# Matching a target effective electron mass within crystals that contain antimony

Among 11 crystals that contain antimony, I look for one whose effective electron mass is 0.19 mₑ within 0.01 mₑ. Each candidate gets its own SCAN calculation in VASP. For the structures, I used the result of a relaxation with r2SCAN done before these runs.

From earlier calculations I already have the band gap for every candidate:

```
candidate       structure  band gap (eV)
YSbO4            I4_1/amd           2.99
AlIn3SbP3            Pmm2           0.56
Sb2O5              P2_1/c           0.89
Al3Sb2As               Cm           1.08
AlGa2SbAs2             Cm           0.74
GaSbO4               C2/m           2.00
K2TaSbO6           P4/mmm           1.18
Ge3Sb2Te3Se3           Cm           0.44
Al2In4SbAs5            Cm           0.40
SiSbAsO7             P6_3           2.90
NaLi2Lu3Rh3Sb3       Imm2           0.34
```

In earlier results for crystals that contain antimony, the effective electron mass was mostly larger when the band gap was larger. This guides the search.

1. I start with SiSbAsO7, which gives 0.49 mₑ.
2. Too high, so I move to a smaller band gap and pick Sb2O5 (0.89 eV). The result is 0.24 mₑ.
3. Linear estimate from the last two runs: a band gap of about 0.49 eV. Of those left, Ge3Sb2Te3Se3 (0.44 eV) is nearest and gives 0.18 mₑ.

With this crystal the search is complete after three runs.